Films with (100) faces screened for a given ionisation energy

It is to be determined which of 12 films with (100) faces reaches an ionisation energy of 4.68 eV, with a tolerance of 0.10 eV. The calculations are run one candidate at a time in CP2K 2026.2, with PBE. From earlier calculations, the following values of band gap are available for the candidates:

| candidate | crystal structure | film | band gap (eV) |
|---|---|---|---|
| AlGaO3(100) | C2/m | 17.7 Å | 2.95 |
| LaTaSi2O8(100) | I-4m2 | 6.9 Å | 3.04 |
| SiGe2Pb(100) | Pmn2_1 | 8.4 Å | 0.21 |
| Mg6SiGe2(100) | Immm | 4.5 Å | 0.40 |
| Sc5AlN6(100) | C2/m | 14.1 Å | 0.19 |
| GeSnO4(100) | P-42_1m | 4.7 Å | 2.47 |
| SiGeN2O(100) | P2_1 | 14.5 Å | 2.89 |
| LaZnSbO(100) | P4/nmm | 4.2 Å | 0.56 |
| SiGe(100) | C2/m | 11.9 Å, H-capped | 0.98 |
| GaInN2(100) | Pmn2_1 | 5.1 Å | 0.56 |
| YNbO4(100) | P2_1 | 10.4 Å | 2.82 |
| Si2Ge(100) | I-4m2 | 7.9 Å, H-capped | 1.23 |

Among films with (100) faces, a larger band gap has mostly been found together with a higher ionisation energy in earlier results. The choice of the next candidate was guided by this.

For Sc5AlN6(100), the first candidate, an ionisation energy of 3.16 eV is calculated. The value lies below the target, and a candidate with a larger band gap is taken: Si2Ge(100) (1.23 eV), which gives 4.67 eV. Since the result lies within the tolerance of the target, the search among the crystals is ended here, after two runs.